Calculations with PBEsol in VASP are used to find the biaxial strain in the (001) plane at which the isotopically pure lattice thermal conductivity at 300 K of SiO2 (rutile) comes to 93 W/(m K), within 4 W/(m K). For this question, results can be obtained at -3, -1.5, 0, +1.5 and +3 % only.

A first run was made at 0 %, giving 85 W/(m K). A second run at +1.5 % was needed, because the value was too low and one run alone gives no direction. It yielded 64 W/(m K).

The next run was made on the other side, at -3 %, because the last step had gone the wrong way. It gave 120 W/(m K). The linear estimate based on the last two runs is about -0.8 %. Since -1.5 % is the nearest available setting, it was chosen, giving 105 W/(m K). The target of 93 W/(m K) lies between the results for -1.5 % and 0 %, which are neighbouring settings, but neither result is within the tolerance. The closest result, 85 W/(m K), is obtained with 0 %. A straight line between the two results reaches the target at about -0.6 %.